For Ga2InSb3 (I-4m2), we look for the biaxial strain in the (100) plane that brings the mean nearest-neighbour distance to 2.710 Å, within 0.002 Å. Each run uses r2SCAN in VASP 6.6.1. The settings we can actually compute are -1.2, 0, +1.2 and +2.4 %, and that is the full list.

Our first try is at 0 %, and it comes out at 2.697 Å.

Right now we are too low. Here the physics helps: stretching a crystal usually moves its atoms apart. That points us to +2.4 %, which gives 2.720 Å.

The linear estimate from the last two runs puts the target at about +1.4 %. So we go to +1.2 %, the nearest setting we have, which gives 2.709 Å.

This one lands close enough to 2.710 Å, inside the tolerance, and the search ends.